**Finding a target electron affinity among films that contain lead**

This section describes a search among 10 films that contain lead for an electron affinity of 4.19 eV, allowing 0.04 eV. Candidates are calculated one at a time with r2SCAN in VASP. These calculations start from structures relaxed with PBEsol, not with the method used for the properties themselves. Earlier calculations provide the band gap of every candidate. These values are collected in the following table.

```
candidate          crystal structure    film  band gap (eV)
Sn4Pb2Te3Se3(110)               P2/m  11.3 Å            0.4
PbS(001)                   rock salt  14.7 Å            1.0
SnPbSeS(11-20)                   R3m   8.4 Å            1.1
Pb2TeSe(11-20)                  R-3m   4.4 Å            1.5
PbCl2(110)                  fluorite  12.2 Å            3.7
SnPbTeS(11-20)                   R3m   8.6 Å            1.1
SnPbTeSe(11-20)                  R3m   6.6 Å            0.5
CdPbSeS(11-20)                   R3m   8.0 Å            1.9
CdPbSe2(100)                  Pmn2_1   8.1 Å            1.5
Pb2TeS(11-20)                   R-3m   4.4 Å            1.8
```

Earlier results for films that contain lead show that those with a larger band gap mostly have a smaller electron affinity. We use this to guide the choice among the candidates.

Our first calculation is for CdPbSeS(11-20), and the result is 3.26 eV.

This is too low, so the next candidate should have a smaller band gap. We take Sn4Pb2Te3Se3(110), with a band gap of 0.4 eV, and obtain 4.24 eV.

A linear estimate based on the last two points places the target at a band gap of roughly 0.5 eV. We therefore calculate SnPbTeSe(11-20), whose band gap of 0.5 eV is closest, and obtain 3.99 eV.

The search ends here without a match. Taken together, the results so far and the rule that guided the search place the wanted crystal at a band gap between 0.4 eV and 0.5 eV. However, none of the candidates still untried falls in that interval. The nearest result came from Sn4Pb2Te3Se3(110), with 4.24 eV.